Target: a mean nearest-neighbour distance of 1.80 Å, give or take 0.03 Å. Candidates: 12 crystals of space group I4mm. Method: PBE in CP2K 2026.2, one crystal per run. The table lists the known mean atomic mass of each candidate.

| candidate | mean atomic mass (u) |
|---|---|
| NaIrSi3 | 59.89 |
| TiPbTeO2 | 82.93 |
| YAlInSb3 | 99.33 |
| Hf2TiNb2N5 | 66.07 |
| YAlInAs3 | 75.91 |
| WGeO5 | 48.07 |
| ScIrSi3 | 64.29 |
| HfMoO5 | 50.63 |
| YAlInN3 | 45.45 |
| BaSrRuO4 | 55.72 |
| YAlInP3 | 53.94 |
| TaNbO5 | 50.55 |

Earlier results on crystals of space group I4mm link the two properties. Where the mean atomic mass is higher, the mean nearest-neighbour distance is mostly larger as well, and this guides which candidate to try. The first crystal calculated is BaSrRuO4. Result: 2.20 Å. Above target. Next is WGeO5, with a lower mean atomic mass of 48.07 u. Result: 1.82 Å. That settles it. This crystal is the one looked for.